In this exercise, the refractive index of 8 crystals that contain zirconium is calculated one at a time with PBEsol in VASP 6.6.1 until one comes within 0.1 of 4.4. Before starting, look at the minimum direct gap of the candidates, which earlier calculations provide:

```
candidate	structure	minimum direct gap (eV)
Ca3ZrTi2O9	P-3m1	2.4
Zr2HfTiO8	I-42m	3.5
SrZrO3	Pnma	3.8
Sr2ZrO4	I4/mmm	3.3
ZrHfSO3	Pmm2	1.5
Ca2ZrTiO6	I4/m	2.9
ZrTi3O8	C222	2.2
MgZrAlIr	F-43m	1.4
```

To pick the next candidate, we use a trend seen in earlier results for crystals that contain zirconium: a larger minimum direct gap mostly comes with a lower refractive index. We start with ZrTi3O8. Its refractive index comes out as 2.5. The result is too low, so the search moves to a smaller minimum direct gap. For MgZrAlIr, with 1.4 eV, the value is 4.4. That is within the tolerance, so this crystal is the answer, found after two runs.